The task is to find the biaxial strain in the (001) plane at which RbKY2Cd2As4 (Cm) has a mean nearest-neighbour distance of 2.8775 Å, to within 0.0010 Å. The calculations use PBEsol in VASP. Only the following settings are available for runs: -1.5, 0, +1.5 and +3 %.

The first run, at +1.5 %, gives 2.8748 Å.

At this stage the value is too low. Physics helps with the next step: stretching a crystal usually moves its atoms apart. We therefore choose +3 %, which gives 2.8779 Å. That is within the tolerance, and the search is complete.